**Exercise: choosing among films that contain gallium by minimum direct gap**

Find, among 13 films that contain gallium, one with a minimum direct gap of 0.89 eV within 0.07 eV. Each candidate is calculated in turn with r2SCAN in VASP 6.6.1.

Below, mean nearest-neighbour distance for each candidate, taken from earlier calculations.

```
candidate,crystal structure,film,mean nearest-neighbour distance (Å)
Al3Ga2Sb5(11-20),R3m,8.7 Å,2.65
Ga2InAs3(010),Cmc2_1,10.6 Å,2.46
GaAlP2(11-20),P3m1,3.8 Å,2.28
Ga4Sb3As(010),Cm,4.3 Å,2.51
Al2GaAs3(11-20),P3m1,8.0 Å,2.43
Ga2GeS(110),I-42d,11.9 Å,2.40
AlGaInAs3(010),Imm2,4.1 Å,2.43
GaHgSbTe(11-20),R3m,11.1 Å,2.67
GaInAsN(11-20),R3m,3.6 Å,2.09
GaAlAs2(010),Cm,4.0 Å,2.39
Ga2InAsP2(010),Cm,8.0 Å,2.39
Ga2O3(100),C2/m,17.9 Å,1.87
Al4GaAs5(010),Cm,6.0 Å,2.44
```

Earlier results for films that contain gallium show mean nearest-neighbour distance and minimum direct gap mostly moving in opposite directions: a larger mean nearest-neighbour distance, a smaller minimum direct gap. The next candidate is chosen accordingly. The search begins with Ga2InAsP2(010), giving 1.60 eV. Since the value is too high, Al3Ga2Sb5(11-20) follows, its mean nearest-neighbour distance being larger at 2.65 Å. It yields 1.41 eV. The result is above the target, so we move to a larger mean nearest-neighbour distance and take GaHgSbTe(11-20), at 2.67 Å. Result: 0.87 eV. This is the crystal sought, found after three runs.